Among 12 crystals of space group R3 that contain oxygen, the one with a lattice parameter a of 4.8791 Å, within 0.0200 Å, was sought. The lattice parameter a was calculated for one candidate at a time at the SevenNet-l3i5 level with SevenNet 0.13.0.

The candidates are listed below together with their known mean atomic mass.

\begin{tabular}{lr}
\hline
candidate & mean atomic mass (u) \\
\hline
TiAl2GaO6 & 26.8 \\
Li2BiSbO6 & 44.1 \\
ScTiGa2O6 & 32.8 \\
ZnCuGe2O6 & 37.0 \\
LiAgBi2O6 & 62.9 \\
Li2GeTeO6 & 31.0 \\
Al3GaO6 & 24.7 \\
ScAlGaBiO6 & 44.7 \\
Sc3AlO6 & 25.8 \\
ZnCdSn2O6 & 51.1 \\
Lu2ScAlO6 & 51.8 \\
Co3NiO6 & 33.1 \\
\hline
\end{tabular}

Earlier results for crystals of space group R3 that contain oxygen show that those with a higher mean atomic mass mostly have a larger lattice parameter a. This trend was used to guide the choice of candidates.

The calculation for ZnCuGe2O6, chosen as the first candidate, yielded 5.0291 Å. The result lay above the target. Accordingly, a candidate with a lower mean atomic mass was selected, namely Li2GeTeO6 (31.0 u), which gave 5.0613 Å. Contrary to expectation, the value obtained for Li2GeTeO6 lies further from the target, showing that the mean atomic mass alone does not govern the outcome. The search was continued. Since the value exceeded the target, Al3GaO6, with a lower mean atomic mass of 24.7 u, was calculated next, yielding 4.8698 Å. Agreement within the tolerance was thereby obtained, and the search among the crystals was ended after three runs.